The question is which pressure brings the mean nearest-neighbour distance of W3Si5Ge (Fmm2) to 2.579 Å, within 0.001 Å. Calculations with PBEsol in the unnamed plane-wave code answer it. The set of possible settings is limited to 0, 2.5, 5, 7.5 and 10 GPa.

Run one is at 10 GPa. It gives 2.566 Å. The value so far is too low. It is known that pressure usually brings the atoms closer together. This points to 7.5 GPa. The run there gave 2.573 Å. A straight line through the last two runs reaches the target near 5.4 GPa. The nearest available setting is 5 GPa. It gives 2.579 Å. This is close enough to 2.579 Å. The search is complete.